My target is a volume per atom of 23.419 Å³ for ZnCd2S3 (I-4m2), with a tolerance of 0.010 Å³. I vary the strain along [100] under uniaxial stress and calculate each setting with r2SCAN in VASP. Runs are possible only at 0, +1, +2 and +3 %, so the answer has to come from these settings.

My first calculation was at 0 %. The result is 23.342 Å³. The value so far was too low. Since stretching a crystal usually gives it more volume, I moved to +1 %, on the side this points to, and obtained 23.417 Å³. Since this is within the tolerance, no further runs were needed.